## Finding the strain along [001] under uniaxial stress that gives CuAg (P4/mmm) a chosen mean nearest-neighbour distance

Which strain along [001] under uniaxial stress gives CuAg (P4/mmm) a mean nearest-neighbour distance of 2.700 Å, within 0.002 Å? To find out, we calculate the mean nearest-neighbour distance with PET-OMAD-S in UPET 0.3.1 at several settings. The choice is restricted to -3, -1.5, 0, +1.5 and +3 %, since these are the only settings at which a run can be made.

Starting at 0 %, we find 2.680 Å.

So far the value is too low. Physics gives a clear hint here: stretching a crystal usually moves its atoms apart. Following that hint, we move to +3 % and obtain 2.701 Å.

The search is finished, since this value is close enough to 2.700 Å. It took two runs.

For exactly 2.700 Å, interpolation between the runs suggests a setting of about +2.86 %.